We search 11 crystals of three elements for one whose band gap equals 0.985 eV within 0.200 eV. Each candidate in turn gets a calculation with HSE06 in VASP 6.6.1. The crystal structures come from an earlier relaxation with PBE.

The following table shows the mean atomic mass, known in advance for every candidate.

| candidate | mean atomic mass (u) |
|---|---|
| RuOsAs4 (P2/m) | 98.5 |
| Rb3As5O9 (P31m) | 45.6 |
| Zn2SnO3 (Cm) | 49.6 |
| Be4TeSe7 (F-43m) | 59.7 |
| MgAl2N2 (R-3m) | 21.3 |
| Zn2NiO3 (P-3m1) | 39.6 |
| Cs2NiF6 (Fm-3m) | 48.7 |
| Pb3Se2S (P-3m1) | 135.3 |
| CsRbBr8 (Pc) | 85.8 |
| ScGaO3 (C2/m) | 32.5 |
| SrPbO3 (cubic perovskite) | 68.6 |

Earlier results for crystals of three elements guide the search. In these crystals, the band gap is mostly smaller when the mean atomic mass is higher.

The search starts with Rb3As5O9, whose band gap comes out as 4.228 eV. Too high, so we pick a crystal with a higher mean atomic mass, namely RuOsAs4 at 98.5 u. It yields 1.195 eV. Since the value is too high, we choose Pb3Se2S, with a higher mean atomic mass of 135.3 u. The calculation gives 0.889 eV. After three runs, Pb3Se2S gives 0.889 eV and meets the target of 0.985 eV.